Among 16 films that contain antimony, we look for one whose surface energy comes to 1.108 J/m², with a tolerance of 0.030 J/m². We compute the surface energy candidate by candidate, using PET-OMat-S in UPET.

The table below lists the mean nearest-neighbour distance for each candidate, taken from earlier calculations.

\begin{tabular}{lrrr}
\hline
candidate & crystal structure & film & mean nearest-neighbour distance (Å) \\
\hline
Y2Pt2BiSb(11-20) & R3m & 4.7 Å & 2.720 \\
CaSb2(010) & P2\_1/m & 6.4 Å & 3.076 \\
CuAuSb(010) & Pmm2 & 6.3 Å & 2.678 \\
In2Ni3Sb2(001) & C2/m & 14.9 Å & 2.554 \\
FeSbTe(001) & P2\_1/c & 5.9 Å & 2.597 \\
OsSbSe(001) & P2\_1/c & 8.8 Å & 2.481 \\
GaInSb2(11-20) & R3m & 8.9 Å & 2.732 \\
NiSb2(010) & Pnnm & 12.5 Å & 2.525 \\
MnNi2Sb(110) & Heusler & 8.4 Å & 2.528 \\
GeSb2Te4(10-11) & R-3m & 7.3 Å & 2.857 \\
FeSb(11-20) & NiAs type & 6.0 Å & 2.557 \\
GaSb(100) & I-4m2 & 8.3 Å & 2.855 \\
CeCuSb2(100) & P4/nmm & 8.7 Å & 2.830 \\
AuSnSb(001) & P2\_13 & 10.0 Å & 2.751 \\
Ag3Sb(100) & Pmmn & 4.9 Å & 2.938 \\
IrSbTe(100) & Pca2\_1 & 9.6 Å & 2.610 \\
\hline
\end{tabular}

To choose the next candidate, I rely on earlier results for films that contain antimony: those with a larger mean nearest-neighbour distance mostly have a lower surface energy. The search opens with CaSb2(010), which gives 0.608 J/m². Because the result is too low, we move to a smaller mean nearest-neighbour distance and choose AuSnSb(001) (2.751 Å). Its result is 0.356 J/m². Instead of approaching the target, the result for AuSnSb(001) moves away from it. So the mean nearest-neighbour distance is only part of the picture, and we carry on. Since the last value is too low, the next candidate is OsSbSe(001), with a smaller mean nearest-neighbour distance of 2.481 Å. We obtain 1.093 J/m². The result falls within the tolerance, so this is the crystal the search is after.